### Determination of the pressure at which ZnS (wurtzite) attains a prescribed mean nearest-neighbour distance

For ZnS (wurtzite), the pressure is sought at which the mean nearest-neighbour distance equals 2.2422 Å within a tolerance of 0.0040 Å. The calculations are done with PBEsol in VASP. The settings for which runs can be made are limited to 0, 2.5, 5 and 10 GPa. Values between or beyond these cannot be calculated.

The search begins at 0 GPa, where the result is 2.3201 Å. The result so far is too high, and since pressure usually brings the atoms closer together, the setting 2.5 GPa is the appropriate next step. It gives 2.2975 Å. Drawing a straight line through the last two points puts the target near 8.6 GPa. The next run is therefore made at 10 GPa, the nearest available setting, and gives 2.2437 Å. The target is thus met within the tolerance, and the search concludes after three runs.

The runs described above are listed in the table below, in the order in which they were carried out.

```
pressure (GPa)  mean nearest-neighbour distance (Å)
0                                            2.3201
2.5                                          2.2975
10                                           2.2437
```